At which strain along [010] under uniaxial stress does the density of GaIn3Sb4 (Amm2) reach 5.587 g/cm³, within 0.004 g/cm³? We answer this with PBEsol calculations in VASP 6.6.1. The accessible settings are restricted to 0, +1.2, +2.4 and +3.6 %.

At 0 %, the initial calculation yields 5.649 g/cm³. The value obtained so far is too high. It is known that stretching a crystal usually lowers its density, so the search moves to +2.4 % and obtains 5.590 g/cm³. This value falls inside the tolerance, which concludes the search.